To find the pressure at which Si3Ge2SnC2 (Cm) has a lattice parameter a of 11.565 Å (within 0.008 Å), I ran PET-OMat-S calculations in UPET. Only 0, 1.5, 3 and 6 GPa are available as settings for the runs.

I started at 0 GPa, which gives 11.606 Å. So far the value is too high. The next setting follows from the fact that pressure usually shortens the lattice parameters, which points to 1.5 GPa. Its result is 11.570 Å. That meets the target within the tolerance, and the search ends there.